Finding a crystal with a chosen density of states near the Fermi level among crystals of space group Pmm2 that contain phosphorus

Which of these 14 crystals of space group Pmm2 that contain phosphorus has a density of states near the Fermi level of 0.50 states/eV per atom, within 0.01 states/eV per atom? We calculate the density of states near the Fermi level with PBE in VASP, one candidate at a time.

From earlier calculations we already know the volume per atom of every candidate. These values are collected in the following table.

| candidate | volume per atom (Å³) |
|---|---|
| TaRuP2 | 14.66 |
| Sc2Ga2SbAsP2 | 26.41 |
| AlBSbP | 19.33 |
| Ta3NbP4 | 15.95 |
| Ga2Tl2SbAsP2 | 27.54 |
| Lu2Ga2SbAsP2 | 28.05 |
| ZnSiSbP | 23.55 |
| GaInBiP | 29.64 |
| MgCuPBr | 24.26 |
| In2B2SbAs2P | 21.46 |
| TaReMo2P4 | 14.79 |
| Ta3VP4 | 15.37 |
| AlSbAsP | 26.87 |
| InBSbP | 22.01 |

For crystals of space group Pmm2 that contain phosphorus, earlier results give a useful rule: the volume per atom and the density of states near the Fermi level mostly move in opposite directions, so a larger volume per atom points to a lower density of states near the Fermi level. We let this guide the search.

1. Our first calculation is for Ga2Tl2SbAsP2, with a result of 0.09 states/eV per atom.
2. Too low. We therefore choose TaReMo2P4, with a smaller volume per atom of 14.79 Å³, and obtain 0.38 states/eV per atom.
3. We fell short, so next comes TaRuP2, whose volume per atom of 14.66 Å³ is smaller. Its result is 0.50 states/eV per atom.

This result agrees with 0.50 states/eV per atom within the tolerance, and the search ends with this crystal after three runs.